At which share of Pb replaced by Ba does the density of Pb2SO5 (C2/m) reach 5.5 g/cm³, within 0.1 g/cm³? This is answered here by calculations with PW91 in SIESTA. For reference, the available settings are 0, 25, 50, 75 and 100 %, and no others.

Starting at 75 %, the calculation gives 4.9 g/cm³. That lies too low. To see how the value responds, a second run follows at 25 %, giving 6.0 g/cm³.

A linear estimate based on the two most recent runs points to about 48 %. Running at the nearest setting, 50 %, gives 5.4 g/cm³. The result meets the target within the tolerance, which ends the search after three runs.